Using LAK in VASP 6.6.1, we search for the biaxial strain in the (001) plane at which the density of states near the Fermi level of YTi2S4I (P4/mmm) equals 0.577 states/eV per atom, give or take 0.006 states/eV per atom. The geometries used here come from an earlier relaxation with r2SCAN. Calculations are available only at -3, -2, -1 and 0 %, so the answer has to be one of these settings.

Starting at 0 %, we find 0.546 states/eV per atom.
Starting from the end of the range gave a value that was too low. That leaves settings on one side only. With -2 % the result is 0.578 states/eV per atom.
Since this is within the tolerance of the target value, the search is complete after two runs.